Our task concerns RhO2 (rutile). We look for the strain along [110] under uniaxial stress at which its density is 7.40 g/cm³, within 0.01 g/cm³. The calculations use LDA and run in SIESTA. Keep in mind that only a few settings are available. They are 0, +0.75, +1.5 and +2.25 %.

At 0 %, the first calculation yields 7.44 g/cm³. The current value is too high. Here the physics helps, since stretching a crystal usually lowers its density. The next setting is therefore +1.5 %. It gives 7.36 g/cm³. Draw a straight line through the last two runs. It reaches the target at about +0.75 %. The nearest available setting is +0.75 %, which gives 7.40 g/cm³. The target is reached at +0.75 %. The calculated value there is 7.40 g/cm³. We used three runs in total.